The runs below seek the biaxial strain in the (100) plane at which TaP (I4_1md) has a refractive index at 589 nm of 3.855, within 0.020. All of them were carried out with rMGGAC in VASP. The geometries come from an earlier relaxation with r2SCAN and were kept as they were for the present calculations. The settings available for runs are -3, 0, +1.5 and +3 %, and each run uses exactly one of them.

Starting at 0 %, the value obtained is 3.971. The value is above the target. Since one run alone does not tell in which direction to go, a second one follows at +3 %, giving 3.731. According to a linear estimate based on the last two runs, the target is reached at about +1.4 %. The nearest available setting is +1.5 %, where the result is 3.845. As this lies within the tolerance of the target, the search ended at this point.